## Finding a given maximum zone-centre phonon frequency without LO shift among crystals that contain gold

The target is a maximum zone-centre phonon frequency without LO shift of 260 cm⁻¹, within 5 cm⁻¹. The candidates are 12 crystals that contain gold. They are calculated one after the other with EAM in LAMMPS 22 Jul 2025.

The table lists the mean atomic mass of each candidate, which is already known:

<table>
<tr><th>candidate</th><th>structure</th><th>mean atomic mass (u)</th></tr>
<tr><td>AgAu6</td><td>C2/m</td><td>184</td></tr>
<tr><td>Fe3CoAuPd</td><td>Amm2</td><td>88</td></tr>
<tr><td>AgAu4</td><td>C2/m</td><td>179</td></tr>
<tr><td>Ag3Au5</td><td>I4/mmm</td><td>164</td></tr>
<tr><td>Fe2Co3Au3</td><td>P-4m2</td><td>110</td></tr>
<tr><td>AuW</td><td>CsCl type</td><td>190</td></tr>
<tr><td>Al3Au</td><td>Cu3Au type</td><td>69</td></tr>
<tr><td>Ag3Au</td><td>Cu3Au type</td><td>130</td></tr>
<tr><td>FeNi4Au2</td><td>R-3m</td><td>98</td></tr>
<tr><td>Au7Pt</td><td>Fm-3m</td><td>197</td></tr>
<tr><td>Fe2CoAu</td><td>Pmmm</td><td>92</td></tr>
<tr><td>Au3Pt2</td><td>R-3m</td><td>196</td></tr>
</table>

The choice is guided by earlier results. For crystals that contain gold, a higher mean atomic mass mostly means a lower maximum zone-centre phonon frequency without LO shift.

We start with AgAu6, which gives 142 cm⁻¹. The result is below the target, so we pick a crystal with a lower mean atomic mass. This is Fe3CoAuPd, with 88 u. It yields 238 cm⁻¹. This is too low. The next candidate should have a lower mean atomic mass. Al3Au, at 69 u, gives 263 cm⁻¹. This is within the tolerance. The search is complete.